We sought the strain along [100] under uniaxial stress at which Ge3SnTe4 (C2/m) had a density of 6.612 g/cm³, within 0.005 g/cm³, and answered the question with LDA in CP2K. No settings other than -3.6, -2.4, -1.2 and 0 % could be used for the runs.

At 0 %, the first calculation yielded 6.575 g/cm³. Because stretching a crystal usually lowers its density, and the value up to this point was too low, −1.2 % was taken as the next setting. It yielded 6.612 g/cm³. This result met the target of 6.612 g/cm³ within the tolerance, which ended the search after two runs.